**Finding the pressure that gives TaVSi2 (Pmmm) a chosen mean nearest-neighbour distance**

My aim was to find the pressure for which the mean nearest-neighbour distance of TaVSi2 (Pmmm) comes to 2.505 Å with an accuracy of 0.003 Å. I did this with LDA in GPAW. I could only run the calculations at 0, 5, 10 and 20 GPa.

At 0 GPa, where I began, the value came out as 2.518 Å.

Because pressure usually brings the atoms closer together, and my value was too high, I tried 10 GPa next and obtained 2.490 Å.

The straight line through the two most recent points meets the target at about 4.6 GPa, so I chose 5 GPa as the nearest possible setting. This gave 2.503 Å.

Because this result is within the tolerance of the target, I did not need any further runs.